A target shear modulus among crystals that contain yttrium

The question: which of 11 crystals that contain yttrium has a shear modulus of 61.61 GPa, within 1.00 GPa? We calculate the shear modulus with HSE06 in the unnamed code, one candidate at a time.

Here is the formation energy for each candidate, taken from earlier calculations.

| candidate | formation energy (eV/atom) |
|---|---|
| Y3InO (Pm-3m) | -1.5037 |
| CaYFe2O5 (P4/mmm) | -2.4014 |
| Y2O3 (P-3m1) | -3.6701 |
| Y3Zn2Au (P4/mmm) | -0.5712 |
| Y3MgN (Pm-3m) | -0.7984 |
| YScO3 (Pmn2_1) | -3.5632 |
| Y3GaO (Pm-3m) | -1.4722 |
| La3YO (Pm-3m) | -1.1527 |
| Y2TaP3O (Immm) | -1.5105 |
| SrYFe2O5 (P4/mmm) | -2.4618 |
| Y2TaAs3O (Immm) | -1.4250 |

For crystals that contain yttrium, earlier results suggest a simple rule: a higher formation energy mostly means a lower shear modulus. We follow it here.

We begin with SrYFe2O5, which gives 73.06 GPa. Above the target, so we choose Y3GaO, whose formation energy of -1.4722 eV/atom is higher, and obtain 51.18 GPa. Below the target, so we choose CaYFe2O5, whose formation energy of -2.4014 eV/atom is lower, and obtain 61.95 GPa. This is the crystal we were looking for, found after three runs.